Matching a chosen substitution energy within a set of antimony-doped crystals

We want to find, among 10 antimony-doped crystals, one with a substitution energy of 2.8 eV give or take 0.1 eV. Each candidate is calculated in turn using UPET 0.3.1 with PET-OMAD-S. The table below lists the distance to the site's neighbours of each candidate, taken from earlier calculations.

| candidate | crystal structure | defect | mean distance to neighbours (Å) |
|---|---|---|---|
| HgZnTe2 | I-42d | Sb-doped, cell of 32 atoms | 2.6353 |
| Ge3C | P-3m1 | Sb-doped, cell of 32 atoms | 2.5300 |
| GeSe2 | – | Sb-doped, sheet, cell of 36 atoms | 2.6714 |
| Ga2InN3 | P3m1 | Sb-doped, cell of 36 atoms | 2.1708 |
| Hf2Ge | I4/mcm | Sb-doped, cell of 24 atoms | 2.8517 |
| BaMg2Bi2 | P-3m1 | Sb-doped, cell of 30 atoms | 2.9007 |
| ZnHg2Te3 | Cm | Sb-doped, cell of 24 atoms | 2.6456 |
| Si2GeN4 | R3m | Sb-doped, cell of 28 atoms | 1.9617 |
| NbBr2O | – | Sb-doped, sheet, cell of 32 atoms | 2.1602 |
| Ge3Sn3N8 | C2 | Sb-doped, cell of 28 atoms | 2.0003 |

In earlier results for antimony-doped crystals, the substitution energy was mostly lower where the distance to the site's neighbours was larger. We use that to pick the next candidate.

To begin, we calculate Sb-doped Ge3C and obtain 1.2 eV. That is too low, so we move to a crystal with a smaller distance to the site's neighbours: Sb-doped Ge3Sn3N8, at 2.0003 Å. It gives 2.2 eV. Since we fell short, the next choice is Sb-doped Si2GeN4, with a smaller distance to the site's neighbours of 1.9617 Å. Its result is 2.8 eV. The result lies within the tolerance, which makes this crystal the answer.